Among 9 crystals of two elements, I look for an elastic constant C12 of 23.4 GPa within 2.0 GPa. Each candidate is calculated in turn with PBE+D3(BJ) in CP2K 2026.2. The table gives the mean nearest-neighbour distance of every candidate, as obtained in earlier calculations.

| candidate | structure | mean nearest-neighbour distance (Å) |
|---|---|---|
| Sb2Se3 | R-3m | 2.8508 |
| SnSe2 | Fd-3m | 2.7443 |
| AlN | wurtzite | 1.8866 |
| AgBr | zinc blende | 2.6950 |
| InP | wurtzite | 2.5567 |
| BAs | zinc blende | 2.0686 |
| Ba3Si | P6_3/mcm | 3.2196 |
| BaSi2 | P6/mmm | 2.7223 |
| SiGe9 | I-4m2 | 2.4579 |

In earlier results for crystals of two elements, candidates with a larger mean nearest-neighbour distance mostly showed a lower elastic constant C12. I choose the next candidate accordingly.

Ba3Si is calculated first and gives 4.8 GPa.

Too low. A crystal with a smaller mean nearest-neighbour distance comes next, namely Sb2Se3 at 2.8508 Å, which gives 24.6 GPa.

Sb2Se3 reaches the target with 24.6 GPa, after two runs in total.